The task is to find the strain along [001] under uniaxial stress at which SiO2 (C222_1) has a volume per atom of 15.25 Å³, give or take 0.02 Å³. We use r2SCAN in VASP and try one setting after another. Only 0, +1, +2 and +3 % are available as settings for the runs, and any answer must be chosen from among them.

We begin with a first run at +3 %, which gives 15.43 Å³. With a value that is too high, we can use what physics tells us to pick the next setting. In this case stretching a crystal usually gives it more volume, which points toward +1 %, and that setting gives 15.11 Å³. The last two runs define a straight line that crosses the target at around +1.9 %. At +2 %, the closest setting to that, the result is 15.26 Å³. That result is close enough to the target, 15.25 Å³, and the search ends after three runs.